Using PBEsol in VASP 6.6.1, we calculate the mean nearest-neighbour distance of 10 crystals of space group Pm-3m one by one until we find a mean nearest-neighbour distance of 2.9321 Å within 0.0300 Å.

As a guide we use the mean atomic mass, known for all candidates and listed below.

| candidate | mean atomic mass (u) |
|---|---|
| Ca3AsBr3 | 62.12 |
| Mg8SiPb3 | 70.34 |
| Mg4Se3O | 43.77 |
| Ba3SrF8 | 54.30 |
| Cr3GaO | 48.34 |
| CdHg3S4 | 105.30 |
| Fe13Ge3 | 58.99 |
| Sc3TiN4 | 29.85 |
| Lu4Sb3P | 137.02 |
| Li4Br3Cl | 37.87 |

Previous results for crystals of space group Pm-3m indicate that the mean nearest-neighbour distance is mostly larger when the mean atomic mass is higher. That helps us choose among the candidates. Our first candidate, Sc3TiN4, gives 2.1988 Å. As the value falls short of the target, the next candidate is chosen with a higher mean atomic mass. This is CdHg3S4 (105.30 u), which yields 2.7256 Å. A straight line through the last two results puts the target at a mean atomic mass of about 134.88 u. Of the crystals left, Lu4Sb3P comes nearest (137.02 u), and it gives 2.9403 Å. This is the crystal that meets the target of 2.9321 Å, so the search is complete.